Which of 13 crystals of four elements has a band gap of 1.007 eV, within 0.060 eV? The band gap is calculated with PBEsol+D3(BJ) in GPAW 26.7.0, one candidate at a time. Before these calculations, all structures had been relaxed with PBEsol. The table lists the known mean atomic mass of every candidate.

```
candidate,mean atomic mass (u)
AlGa5P4N2 (Cm),44.0
SiGe4SnN8 (R3m),39.2
Sr2InPO6 (Fm-3m),41.7
Cu2ZnSnS4 (I-42m),54.9
BeSnSeS (P3m1),59.7
Al2InSb2As (P3m1),81.2
Hg10TeSe8S (Cm),139.9
MgZnSi2As4 (I-4),55.7
Al3SbAsP (Imm2),51.4
LaAuBiSb (Pmm2),166.7
HgPbSeS (R3m),129.7
Al2GaSb2As (P3m1),73.7
Al2In2SbAs3 (C2),78.8
```

For crystals of four elements, earlier results link a higher mean atomic mass to lower values of band gap in most cases, which guides the choice of candidate.

For MgZnSi2As4, the first candidate, the band gap is 1.084 eV.

The value is too high, so BeSnSeS is tried next for its higher mean atomic mass of 59.7 u. It gives 0.954 eV.

The search therefore ends here with the crystal sought.